# Screening crystals that contain indium for a chosen value of the minimum direct gap

Here the search runs over 12 crystals that contain indium, seeking a minimum direct gap of 2.54 eV within 0.10 eV. We compute one candidate at a time, with HSE06@PBE in GPAW. The crystal structures had been relaxed beforehand with a different method, PBEsol.

We already have the mean atomic mass for all candidates. These values are listed here.

```
candidate    structure  mean atomic mass (u)
Ga3In5N8          Cmm2                  56.0
AlGaIn2O6          R-3                  42.2
In2CdSe4           I-4                  94.0
Ga3InAs3P           Pm                  72.5
In3SbO6             R3                  56.2
SrInAs            P3m1                  92.5
Al2GaInO6        P-3m1                  33.5
InAuS3            C2/c                  81.6
Y2GaInS6         P-6m2                  55.5
YAlInN3           C2/m                  45.5
Al3Ga3In2N8         Pm                  39.5
Al2InSb3          Imm2                  89.0
```

We choose with a rule drawn from earlier results for crystals that contain indium: a higher mean atomic mass mostly means a smaller minimum direct gap. We calculate AlGaIn2O6 first and obtain 3.60 eV. The value exceeds the target, so we turn to a crystal with a higher mean atomic mass. For In3SbO6, at 56.2 u, the result is 2.60 eV. Since the result lies within the tolerance, this is the crystal sought and no further candidates need checking.